The density of NbPBr (P-6m2) should reach 5.73 g/cm³, within 0.01 g/cm³. The biaxial strain in the (0001) plane needed for this is found by PBE+D3(BJ) calculations in VASP. Runs can be made at -1.5, -0.75, 0, +0.75 and +1.5 % and at no other settings.

A first run at 0 % gives 5.84 g/cm³. The result so far is too high. The search continues on the side indicated by the fact that stretching a crystal usually lowers its density, with +0.75 % giving 5.78 g/cm³. Fitting a straight line to the last two runs puts the target near +1.38 %. At +1.5 %, the nearest available setting, the result is 5.73 g/cm³. This lies within the tolerance, and the search is complete.